A search for ionisation energy among films with (10-10) faces

This search uses HSE06@PBE in GPAW 26.7.0 to calculate the ionisation energy of 16 films with (10-10) faces, one at a time, until one comes to 7.012 eV within 0.080 eV. Before these calculations, the crystal structures were relaxed with r2SCAN.

Each candidate's band gap is available from earlier work, summarised here:

```
candidate          crystal structure              film  band gap (eV)
Cd2SeS(10-10)                 P6_3mc             7.3 Å          1.881
BP(10-10)                   wurtzite            16.5 Å          1.201
GaAs(10-10)                 wurtzite             6.9 Å          1.767
Al2GaB3N6(10-10)                P31m             8.6 Å          3.909
BeS(10-10)                  wurtzite             8.9 Å          4.615
KAlMo2O8(10-10)                P-3m1             9.7 Å          2.122
SiGe(10-10)                   P6_3mc  10.2 Å, H-capped          1.383
ZnSe(10-10)                   P6_3mc             3.5 Å          3.168
ZnS(10-10)                    P6_3mc             7.7 Å          2.064
MgZn2Cd3O6(10-10)               P31m             5.1 Å          2.786
ZnTe(10-10)                   P6_3mc            11.1 Å          2.125
AlGa5N6(10-10)                  P31m             9.5 Å          3.272
AlGaInAs3(10-10)              P6_3mc             3.5 Å          2.302
ZnO(10-10)                  wurtzite             5.7 Å          2.994
YAuO2(10-10)                P6_3/mmc            12.2 Å          3.418
Cs3BrCl2(10-10)                P-3m1             8.6 Å          4.606
```

In earlier results for films with (10-10) faces, a higher ionisation energy mostly came with a larger band gap, so the band gap serves as a guide. Candidate one is GaAs(10-10), and it gives 5.337 eV. Too low, so the next pick has a larger band gap. That is Al2GaB3N6(10-10), at 3.909 eV, and it comes out at 6.026 eV. The result is below the target. Moving to a larger band gap, we try BeS(10-10) (4.615 eV), which gives 7.049 eV. This crystal fits the target, and the search ends here.